In this example we wanted to know at which biaxial strain in the (001) plane the mean nearest-neighbour distance of CrCS (Pmn2_1) reached 1.793 Å, within 0.001 Å. We answered this with LDA calculations in VASP 6.6.1. We restricted ourselves to -0.8, 0, +0.8 and +1.6 %, because no calculations could be carried out at any other setting.

At 0 %, the first calculation gave 1.790 Å. We were too low at this stage. Since stretching a crystal usually moves its atoms apart, we moved to +1.6 %, on the side that should correct this. That run gave 1.795 Å.

Using a linear estimate from the last two runs, we expected the target at about +0.96 %. The run at +0.8 %, the nearest available setting, gave 1.793 Å. The value lay within the tolerance, and the search was complete after three runs.